We determine the share of Pt replaced by Pd at which the formation energy of Pt4Si3Ge (Pm) reaches −0.5210 eV/atom to within 0.0070 eV/atom, using PET-OMat-S calculations performed with UPET. Runs could be performed exclusively at 0, 25, 50, 75 and 100 %, and no intermediate settings were considered.

We begin at 0 %, which gives −0.6103 eV/atom. A result that is too low at the outermost setting leaves only one direction open. The subsequent run therefore used 25 %, for which the value was −0.5851 eV/atom.

A linear estimate based on the last two runs places the target near 89 %. The closest available setting is 100 %, which yields −0.5000 eV/atom. The straight line through the preceding two runs meets the target at roughly 81 %. At the nearest available setting, 75 %, the result is −0.5343 eV/atom. With the target of −0.5210 eV/atom falling between the results for 75 % and 100 %, and no further setting available between them, the search ends without a result inside the tolerance. The nearest value, −0.5343 eV/atom, is obtained for 75 %. By linear interpolation, the target would correspond to approximately 85 %.

The following table summarises all runs in the order in which they were performed.

```
share replaced (%)  formation energy (eV/atom)
0                                      −0.6103
25                                     −0.5851
100                                    −0.5000
75                                     −0.5343
```